## Screening crystals that contain zinc for a target band gap

From a set of 12 crystals that contain zinc, a crystal with a band gap of 1.4 eV is sought, with a tolerance of 0.1 eV. The band gap is computed for one candidate at a time using PBE in GPAW 26.7.0. The geometries were taken from an earlier relaxation carried out with PBEsol. The table below gives the known mean atomic mass of every candidate.

```
candidate    structure  mean atomic mass (u)
MgZn2O3         P6_3mc                 33.84
ZnF2              Pbcn                 34.46
HfZn2GeO6           R3                 47.79
MnZnCd2Te4          Cm                106.94
Mg3Zn2O5          Immm                 28.37
ZnAl3Ni4        P4/mmm                 47.64
MgZnO2             R3m                 30.42
MgZnHg3Te5          Cm                132.95
ZnHgPbS3          P3m1                 94.89
TiZnCu2S4        I-42m                 46.07
ZnCu2SiS4       Pmn2_1                 43.60
Zn3PbTe2Se2         Cm                102.06
```

The selection of candidates is guided by earlier results for crystals that contain zinc, in which a higher mean atomic mass mostly goes with a smaller band gap.

1. TiZnCu2S4 is taken as the first candidate. The calculated band gap is 0.6 eV.
2. The value lies below the target. The search therefore moves to Mg3Zn2O5, whose mean atomic mass of 28.37 u is lower, and obtains 2.7 eV.
3. From the last two results, a linear estimate indicates a mean atomic mass of approximately 39.33 u. The next candidate is therefore ZnCu2SiS4 (43.60 u), with the result 1.4 eV.

With this result the search is complete after three runs. The crystal matches 1.4 eV within the tolerance.